Finding the biaxial strain in the (001) plane that sets the strain normal to the plane of ScAl2InO6 (P2_1/c)

This search determines the biaxial strain in the (001) plane that brings the strain normal to the plane of ScAl2InO6 (P2_1/c) to 0.59 % (tolerance 0.06 %). Each run is a PBE calculation in the unnamed code. Runs are available only at -1, -0.5, +0.5 and +1 %.

The search starts at +0.5 %, where the value is -0.27 %.

Because a crystal that is stretched in a plane usually gets thinner across it, a value that is too low calls for a move toward -1 %. That run gives 0.56 %. This is within the tolerance, and the search ends.